### The share of Ru replaced by Os at which TaRu (Imma) reaches a given density of states near the Fermi level

At which share of Ru replaced by Os does the density of states near the Fermi level of TaRu (Imma) reach 0.636 states/eV per atom, within 0.005 states/eV per atom? Calculations with PBEsol in VASP answer this. We are restricted to the settings 0, 25, 50, 75 and 100 %, since these are the only ones for which calculations can be run.

A first calculation at 50 % yields 0.691 states/eV per atom. That lies above the target, but from one point we cannot yet tell the direction. A second run at 75 % gives 0.666 states/eV per atom.

We moved the right way, though not far enough, and so continue to 100 %, which yields 0.638 states/eV per atom. The target of 0.636 states/eV per atom is thus met within the tolerance, and the search ends.